The task is to find the pressure at which NbC (rock salt) has an entropy at 298 K of 19.67 J/(K·mol of atoms). A deviation of 0.05 J/(K·mol of atoms) is allowed. Each run uses PET-OMAD-S in UPET. Settings in between cannot be run. The allowed settings are 0, 2, 4 and 6 GPa.

The first run is at 0 GPa. It gives 20.67 J/(K·mol of atoms). The first run was made at an extreme setting. Its result was too high. That leaves only the settings on one side. The next choice is 2 GPa, which gives 20.30 J/(K·mol of atoms). By a straight line through the last two points, the target lies at about 5.4 GPa. We run at 6 GPa, the nearest setting. This gives 19.65 J/(K·mol of atoms). The tolerance is met. The search took three runs in total.